The question here is what share of P replaced by N brings the lattice parameter b of Ga4AsP3 (Pmm2) to 7.91 Å, within 0.05 Å. Runs with PBE in SIESTA 5.4.2 are used to find it. The settings covered by the runs are 0, 33.3, 66.7 and 100 %. No other settings can be checked with this data.

A first run is made at 100 %. It gives 6.99 Å. The first run used a setting at one end of the available range, and its value came out too low. Only settings on one side of it remain, so the next run uses 33.3 %. It gives 7.63 Å. Following a straight line through the two most recent runs, the target would be met at roughly 4 %. At 0 %, the nearest setting, the result is 7.92 Å. This meets the target of 7.91 Å within the tolerance. The search took three runs in total.